The aim is a density of 5.70 g/cm³ (tolerance 0.01 g/cm³) for GaIn3SbAs3 (Pmm2), to be reached by adjusting the biaxial strain in the (001) plane. All runs are carried out with SIESTA 5.4.2 at the LDA level. No settings other than -1, 0, +1 and +2 % are available for runs.

Starting at +2 %, the calculation yields 5.55 g/cm³.

The current value being too low, the next setting is taken on the side indicated by the fact that stretching a crystal usually lowers its density. At 0 %, 5.64 g/cm³ is found.

On a straight line through the last two results the target lies near −1.3 %. This is approximated by −1 %, which gives 5.70 g/cm³.

The target of 5.70 g/cm³ is thus reached within the tolerance, and the search ends here.